The biaxial strain in the (100) plane is varied until the maximum zone-centre phonon frequency without LO shift of Si3Ge (P-4m2) lies within 1 cm⁻¹ of 475 cm⁻¹. The maximum zone-centre phonon frequency without LO shift is obtained with PBE in CP2K. Only the settings 0, +1.2, +2.4 and +3.6 % are available for calculation.

At +2.4 %, the first run yields 469 cm⁻¹.

The value lies too low. To find which way to go, the next run is at 0 %, and it gives 481 cm⁻¹.

From a straight line through the last two results, the target lies at about +1.2 %. The next run is at +1.2 % and gives 475 cm⁻¹.

The deviation from 475 cm⁻¹ is within the tolerance. In total, the search took three runs.